The runs below search 9 films that contain arsenic for one whose electron affinity is 4.376 eV, allowing 0.020 eV either way. Each run covers one candidate and uses RPBE in SIESTA. The calculations use structures that had first been relaxed with PBEsol. The table below lists the band gap of each candidate, taken from earlier calculations.

```
candidate,crystal structure,film,band gap (eV)
Li2AlAuAs2(11-20),R3m,4.3 Å,1.87
AlGa3In2As6(10-10),P31m,12.3 Å,1.27
Al5AsP2N2(11-20),R3m,7.1 Å,1.38
In4AsP2N(11-20),R3m,4.0 Å,1.80
AlIn2AsP2(11-20),P3m1,4.1 Å,1.98
GaInAs2(11-20),R3m,4.2 Å,1.77
AlGa2SbAs2(100),Imm2,4.1 Å,1.24
Ga3As2P(10-10),P6_3mc,10.2 Å,1.15
Al3As2P(100),I-4m2,9.9 Å,0.80
```

Among films that contain arsenic, earlier results suggest that the electron affinity mostly falls as the band gap rises. The search uses this to choose the next candidate.

Al5AsP2N2(11-20) is calculated first, with a result of 3.639 eV. The last result is too low, so a crystal with a smaller band gap is next: Ga3As2P(10-10), whose band gap is 1.15 eV. It gives 3.572 eV. With Ga3As2P(10-10), the result went the wrong way. This shows that the band gap is not the only factor, and the search continues from here. To bring the result up, the search picks a crystal with a smaller band gap: Al3As2P(100) (0.80 eV). It gives 4.371 eV. With this result the search is complete. It took three runs in total.